Runs with PBEsol in the unnamed plane-wave code determine at which biaxial strain in the plane normal to [001] the energy above the undeformed crystal of ZnSiP2 (chalcopyrite) comes to 4.0 meV/atom, within 0.7 meV/atom. Calculations are available only at +0.75, +1.5, +2.25 and +3 %.

The run at +2.25 % comes first and gives 7.9 meV/atom. Because the energy rises as the crystal is deformed further, a value that is too high points to the next setting, +1.5 %. It gives 3.6 meV/atom. This satisfies the target within tolerance, and the search ends.